## Searching crystals that contain manganese for a chosen longitudinal speed of sound

The question is which of 12 crystals that contain manganese has a longitudinal speed of sound of 3.303 km/s, within 0.100 km/s. We calculate the longitudinal speed of sound with MACE-MPA-0 in MACE, one candidate at a time. Here's the mean atomic mass of each candidate, known before we start.

| candidate | mean atomic mass (u) |
|---|---|
| MnCoRh6 (P-6m2) | 91 |
| MnFe3 (P2/m) | 56 |
| Mn2Ni6Pd3Pt (Pmm2) | 81 |
| MgMn5Ir2 (Amm2) | 85 |
| MnFe5Co4 (P4/mmm) | 57 |
| MnCo5NiPt (Immm) | 75 |
| Mn2CdReGe2 (Cccm) | 92 |
| Mn2AlGaPb2 (P4mm) | 103 |
| MnCdTe2 (C2/m) | 106 |
| Mn2Fe2CoNiPt2 (Pm) | 91 |
| MnCd3Se4 (Pmm2) | 89 |
| SrMnPb2 (I4/mmm) | 139 |

We can lean on what is known for crystals that contain manganese. There, those with a higher mean atomic mass have mostly shown a lower longitudinal speed of sound, and this guides the choice. So we try MnFe3 first, and the longitudinal speed of sound is 5.261 km/s. The value is above the target, so we move to MnCoRh6, with its higher mean atomic mass of 91 u. It gives 5.596 km/s. Against what the rule of thumb suggests, MnCoRh6 takes us further from the target, which shows the mean atomic mass isn't the whole story. Since that's too high, we look for a higher mean atomic mass. For SrMnPb2 the mean atomic mass is 139 u, and the result is 2.301 km/s. The result is below the target, so we pick a crystal with a lower mean atomic mass, namely MnCdTe2 at 106 u, and get 3.305 km/s. This is close enough to the target of 3.303 km/s, so the search can stop with this crystal.